The goal is a crystal with a band gap of 1.960 eV, within 0.040 eV. The candidates are 10 crystals that contain gallium. We compute them one after another with r2SCAN in the unnamed plane-wave code. Each candidate is listed with its known mean atomic mass.

\begin{tabular}{lrr}
\hline
candidate & structure & mean atomic mass (u) \\
\hline
YGaCO & P6\_3mc & 47 \\
Ga3InN4 & Cm & 48 \\
ScGaN2 & Pmmn & 36 \\
AlGa2AsP2 & P3m1 & 51 \\
GaAlAs2 & I-42d & 62 \\
Al3GaSb2AsP & Pm & 63 \\
KMg2GaS4 & I-42m & 36 \\
Nb2GaC & R-3m & 67 \\
Ga4CN2O & I-42m & 42 \\
AlGaCu2O4 & P2/c & 36 \\
\hline
\end{tabular}

The choice of candidates follows a trend in earlier results for crystals that contain gallium. There, a higher mean atomic mass mostly comes with a smaller band gap.

The search begins with GaAlAs2. Its band gap is 1.796 eV. Since the value is below the target, we try Ga3InN4, with a lower mean atomic mass of 48 u. This gives 1.386 eV. The result for Ga3InN4 moved away from the target, against the rule of thumb. The mean atomic mass is therefore not the only factor. The search continues. Since the value is below the target, we try Ga4CN2O, with a lower mean atomic mass of 42 u. This gives 1.985 eV. Ga4CN2O meets the target with 1.985 eV. The search took three runs.